Question: at which strain along [0001] under uniaxial stress does the minimum direct gap of MgPbSeS (R3m) come to 0.900 eV, within 0.020 eV? I answer it with PBEsol calculations in VASP 6.6.1. Only -2.4, -1.2, 0, +1.2 and +2.4 % can be computed, so I stay with those.

First run, at 0 %: 1.045 eV. That is above the target. I cannot yet tell the direction, so I run +2.4 % as well. Result: 1.200 eV. Drawing a straight line through the last two results, I expect the target at about -2.2 %. At -2.4 %, the nearest setting, the result is 0.895 eV. That meets the target of 0.900 eV, and I end the search.